Which of 16 point defects in crystals that contain titanium has a substitution energy of -1.5 eV within 0.3 eV? To answer this, candidates were calculated one after another using SevenNet-0 as implemented in SevenNet.

The change in volume per atom of each candidate, as known from earlier calculations, is listed in the table below.

| candidate | crystal structure | defect | change in volume (%) |
|---|---|---|---|
| Ti2CN | Pmmn | O-doped, cell of 32 atoms | -0.067 |
| TiTaCN | R3m | P-doped, cell of 28 atoms | 2.540 |
| TiAl3 | Cu3Au type | Ge-doped, cell of 32 atoms | 0.047 |
| Ba2HfTiO6 | Amm2 | F-doped, cell of 40 atoms | 0.183 |
| ZrHf2TiO8 | I-4 | Nb-doped, cell of 24 atoms | 0.548 |
| Ti3CN2 | P-3m1 | Se-doped, cell of 24 atoms | 5.638 |
| TiPN3 | Amm2 | C-doped, cell of 30 atoms | 0.944 |
| SrTiO3 | cubic perovskite | Ba-doped, cell of 40 atoms | 0.879 |
| Ti6C5N | C2/m | O-doped, cell of 36 atoms | -0.331 |
| TiNbInC | P-6m2 | Ag-doped, cell of 32 atoms | -0.277 |
| Ti2InFe4As | R-3m | Pb-doped, cell of 32 atoms | 0.296 |
| Mg2TiGeO6 | R3 | F-doped, cell of 40 atoms | 0.933 |
| TiSiC2 | P3m1 | Zr-doped, cell of 32 atoms | 1.387 |
| TiSi2 | Cmcm | Al-doped, cell of 30 atoms | 0.450 |
| HfTiC2 | P4/mmm | F-doped, cell of 32 atoms | 0.108 |
| TiNbAl12W2 | I4/mmm | Hg-doped, cell of 32 atoms | 1.457 |

For point defects in crystals that contain titanium, earlier calculations indicate that the substitution energy is mostly higher where the change in volume per atom is larger. This relation informed the order in which candidates were examined.

1. We began with Ge-doped TiAl3, obtaining a substitution energy of 0.1 eV.
2. This is too high, so a crystal with a smaller change in volume per atom was chosen next: O-doped Ti6C5N, with a change in volume per atom of -0.331 %. It gives -4.0 eV.
3. A linear estimate from the two most recent results places the target near a change in volume per atom of -0.101 %. The nearest remaining candidate is O-doped Ti2CN, with -0.067 %, which yields -1.9 eV.

After three runs, the search was stopped without a match. On the basis of the results obtained and the rule used to guide the search, the crystal sought should have a change in volume per atom between -0.067 % and 0.047 %, but none of the untried candidates falls within this range. The closest value found was that of O-doped Ti2CN, at -1.9 eV.